### Which biaxial strain in the (10-10) plane brings the minimum direct gap of Ga2O3 (R-3c) to a set value?

We look for the biaxial strain in the (10-10) plane that brings the minimum direct gap of Ga2O3 (R-3c) to 3.199 eV, with a tolerance of 0.010 eV. Each run uses LDA in Quantum ESPRESSO. The crystal structures were relaxed with r2SCAN before these calculations. Only the settings -3.6, -2.4, -1.2 and 0 % are available for runs.

The first run, at -2.4 %, gives 3.276 eV. That is too high, and one run does not show which way to go, so the second run uses 0 %. It gives 3.070 eV. A linear estimate from the last two runs points to about -1.5 %. You take the closest setting, -1.2 %, and get 3.195 eV. The value is within the tolerance, and the search ends after three runs.